Band gap of BN (P6_3/mmc) as a function of strain along [1-100] under uniaxial stress

BN (P6_3/mmc): vary strain along [1-100] under uniaxial stress until the band gap is 3.205 eV (tolerance 0.008 eV). Calculated with LDA (VWN) using FLEUR MaX-R8.1. Geometry from a prior relaxation with rev-vdW-DF2. Runs are available only at 0, +1.2, +2.4 and +3.6 %.

Run 1, at +1.2 %: 3.313 eV.

High by more than the tolerance. Second point at +2.4 %: 3.267 eV.

From a linear fit to the last two runs, target near +4.0 %. Closest setting +3.6 % gives 3.208 eV.

The result is close enough to 3.205 eV. Search ends.